# Which pressure gives BP (wurtzite) the lattice parameter c we want?

We want to know at which pressure the lattice parameter c of BP (wurtzite) comes to 5.201 Å, allowing 0.007 Å either way. PET-OMAD-S calculations in UPET 0.3.1 will tell us. Keep in mind that runs exist for 0, 4, 8 and 16 GPa only.

The first run, at 0 GPa, gives 5.279 Å.
So far the value is too high. Since pressure usually shortens the lattice parameters, the next run uses 8 GPa, which gives 5.205 Å.
That is close enough to the target of 5.201 Å, and we stop after two runs.